An electronic permittivity of 2.6, with a tolerance of 0.2, is to be found among 9 crystals of space group P1. Each candidate is calculated separately with PBEsol in the unnamed code. From earlier calculations, band gap is available for every candidate and is given in the table below.

\begin{tabular}{lr}
\hline
candidate & band gap (eV) \\
\hline
CsK3Tl4O4 & 1.20 \\
Li2H6SeSO10 & 4.08 \\
Mg4SiGeSn2N8 & 2.04 \\
Y5In3O12 & 3.04 \\
ScAlCu2SeS3 & 1.51 \\
Al3GaIn2N6 & 1.96 \\
TaV3O10 & 1.80 \\
Ti3GeN4O2 & 2.25 \\
Si3GeO8 & 4.93 \\
\hline
\end{tabular}

Previous results on crystals of space group P1 were used as a guide. For these, a larger band gap has mostly been accompanied by a lower electronic permittivity. Si3GeO8 was calculated first and gives 2.1. To bring the result up, Li2H6SeSO10 was tried, having a smaller band gap of 4.08 eV. It gives 2.5. The result lies within tolerance, so this is the crystal being searched for.